# Searching crystals that contain tin for a target minimum direct gap

This search goes through 15 crystals that contain tin looking for a minimum direct gap of 3.446 eV, within 0.100 eV. We run PBE0@PBE in GPAW 26.7.0 on one candidate at a time. All geometries come from an earlier relaxation with rev-vdW-DF2.

Each candidate's mean atomic mass is known in advance, and the list is below.

```json
[
  {"candidate": "ZnSnO2 (Cm)", "mean atomic mass (u)": 54.02},
  {"candidate": "ZrSnF6 (P2/c)", "mean atomic mass (u)": 40.49},
  {"candidate": "BaSnO2 (P4mm)", "mean atomic mass (u)": 72.01},
  {"candidate": "MgSn2O3 (P4/nmm)", "mean atomic mass (u)": 51.62},
  {"candidate": "Ge5Sn3TeSe7 (Pm)", "mean atomic mass (u)": 87.48},
  {"candidate": "Ge2Sn2TeSeS2 (Pm)", "mean atomic mass (u)": 81.67},
  {"candidate": "GeSn3O4 (Cm)", "mean atomic mass (u)": 61.59},
  {"candidate": "GeSnTeSe (Pm)", "mean atomic mass (u)": 99.48},
  {"candidate": "HfSnO3 (R-3)", "mean atomic mass (u)": 69.04},
  {"candidate": "Zn3SnS4 (Pm)", "mean atomic mass (u)": 55.39},
  {"candidate": "Sn2SeS (Amm2)", "mean atomic mass (u)": 87.11},
  {"candidate": "SnPbO2 (Imma)", "mean atomic mass (u)": 89.48},
  {"candidate": "Sn3PbO4 (Cm)", "mean atomic mass (u)": 78.42},
  {"candidate": "GeSnS2 (Pmc2_1)", "mean atomic mass (u)": 63.86},
  {"candidate": "SnPb2I6 (P3m1)", "mean atomic mass (u)": 143.83}
]
```

We lean on earlier results for crystals that contain tin, in which a higher mean atomic mass mostly goes together with a smaller minimum direct gap.

The search opens with SnPb2I6. Its minimum direct gap is 3.262 eV. To bring the value up to the target, we chose a crystal with a lower mean atomic mass, namely GeSnTeSe at 99.48 u. The result is 1.567 eV. The rule of thumb did not hold for GeSnTeSe, whose result is further from the target. Other factors besides the mean atomic mass play a part, so we keep going. To bring the value up to the target, we chose a crystal with a lower mean atomic mass, namely GeSnS2 at 63.86 u. The result is 2.155 eV. The result is below the target, so the next pick has a lower mean atomic mass. That is ZrSnF6, with 40.49 u, and it gives 6.013 eV. Going by a linear estimate from the last two results, the target lies at a mean atomic mass of about 56.04 u. The best match left is Zn3SnS4 at 55.39 u, giving 3.493 eV. This crystal meets the target of 3.446 eV, which completes the search.